**Tuning the volume per atom of CaMg2Sb2 (P-3m1) by strain along [1-100] under uniaxial stress**

Search for the strain along [1-100] under uniaxial stress that brings the volume per atom of CaMg2Sb2 (P-3m1) to 27.848 Å³, within 0.020 Å³, using MACE-MPA-0+D3(BJ) calculations in MACE. We are restricted to -1.2, 0, +1.2 and +2.4 %. Any other setting cannot be run.

Starting at 0 % gives 27.541 Å³. As the value is too low and stretching a crystal usually gives it more volume, the search moves to +2.4 %. This gives 27.835 Å³. That meets the target of 27.848 Å³ within tolerance. No further runs needed.